One by one, 12 crystals that contain sulfur can be calculated with SevenNet-l3i5+D3(BJ) in SevenNet. The question is which of them has an elastic constant C12 of 52 GPa, within 2 GPa. The following table lists the mean nearest-neighbour distance of the candidates, known from earlier calculations.

```
candidate   structure  mean nearest-neighbour distance (Å)
Hf4SeS7          P3m1                                2.541
ZnHgSeS           R3m                                2.454
ZnS          wurtzite                                2.331
MgCdS2          I-42d                                2.459
WS2          P6_3/mmc                                2.409
Mg2CdHg2S5      I-4m2                                2.494
CdS            P6_3mc                                2.540
Ba2Hf7S16         R-3                                2.574
W2Mo2SeS7        P3m1                                2.418
Al4TeSeS2        P3m1                                2.442
Mo4SeS7          P3m1                                2.414
AlAgS2          I-42d                                2.326
```

A pattern from earlier results for crystals that contain sulfur helps here: those whose mean nearest-neighbour distance is larger mostly have an elastic constant C12 that is lower.

We begin with Mo4SeS7. Its elastic constant C12 comes out as 82 GPa. The value is above the target, so the next choice is CdS, with a larger mean nearest-neighbour distance of 2.540 Å, and it gives 53 GPa. That matches the target of 52 GPa within the tolerance, so the search ends with this crystal.